The question is which biaxial strain in the (001) plane brings the static permittivity of CaLi2GeO4 (I-42m) to 9.44, within 0.05. Calculations with PBEsol in VASP 6.6.1 answer it. The available settings are limited to -1.5, -1, -0.5 and 0 %.

Starting at 0 %, the calculation gives 10.11.

Run one sat at the edge of the available settings and came out too high. With one side left to search, −0.5 % is next. Result: 9.82.

By a linear estimate the target lies at about −1.16 %. The next run is at the nearest available setting, −1 %: 9.56.

Right direction, too short a step. The next run, at −1.5 %, gives 9.29.

Settings −1.5 % and −1 % are neighbours, and the target 9.44 falls between their results. Both lie outside the tolerance, so no setting is accepted. −1 % comes closest, with 9.56. By linear interpolation the target corresponds to roughly −1.22 %.